The strain normal to the plane of Te (P3_121) was to be brought to -1.24 %, within 0.10 %, by choosing the biaxial strain in the (11-20) plane. Each run used PBE+D3(BJ) in VASP. Runs were possible only at -1.5, -0.75, +0.75 and +1.5 %.

A first calculation at -0.75 % returned 0.65 %.
The last value came out too high. As a crystal that is stretched in a plane usually gets thinner across it, the appropriate side was clear, and +1.5 % produced -1.18 %.
This was within the tolerance, and the search for -1.24 % ended after two runs.